## Finding the biaxial strain in its plane at which WS2 (single layer) reaches a chosen mean nearest-neighbour distance

Using UPET with PET-OMat-S, several runs were made to find the biaxial strain in its plane at which WS2 (single layer) has a mean nearest-neighbour distance of 2.4365 Å, allowing a difference of 0.0020 Å. Only a fixed set of settings is available for the runs, namely 0, +1.2, +2.4 and +4.8 %.

At 0 %, the first calculation gives 2.4200 Å. The current result is too low. From physics it is known that stretching a crystal usually moves its atoms apart. Following this, the next run used +2.4 % and gave 2.4373 Å. With this value inside the tolerance, the search is finished.